## A wanted effective electron mass among crystals of three elements

An effective electron mass of 0.689 mₑ is wanted, within 0.060 mₑ. The candidates are 12 crystals of three elements. Each is calculated in turn, with WC in SIESTA 5.4.2. Earlier calculations give the following values of minimum direct gap for the candidates.

| candidate | structure | minimum direct gap (eV) |
|---|---|---|
| ZnPtF6 | R-3 | 2.089 |
| ZnWO4 | P2/c | 2.805 |
| SrHfO3 | Imma | 4.032 |
| Ga4P3F3 | Cm | 1.878 |
| Sr2SnO4 | I4/mmm | 2.822 |
| VZn3N3 | P6_3/mmc | 0.531 |
| ScAlO3 | I4/mcm | 2.698 |
| Sc2HfO5 | Cmc2_1 | 4.673 |
| AlInO3 | R-3 | 2.571 |
| Si2GeO6 | C222 | 4.401 |
| MgZn2Se3 | Imm2 | 1.692 |
| KSbF6 | P4_2/mcm | 4.452 |

It has been found for crystals of three elements that, where the minimum direct gap is larger, the effective electron mass is mostly larger as well. This guides the search. For Ga4P3F3, taken first, an effective electron mass of 0.162 mₑ is found. Too low a value is found. Next comes AlInO3, whose minimum direct gap is larger, at 2.571 eV. The result is 0.257 mₑ. The value is too low. The next candidate, Sr2SnO4, has a larger minimum direct gap (2.822 eV). For it, 0.350 mₑ is obtained. A straight line through the last two results puts the target at a minimum direct gap of about 3.737 eV. Of the crystals left, SrHfO3 comes nearest, with 4.032 eV. It gives 0.555 mₑ. This is too low. So a crystal with a larger minimum direct gap is taken next: Si2GeO6, with 4.401 eV. It gives 0.679 mₑ. This crystal meets the requirement. The search is finished after five runs.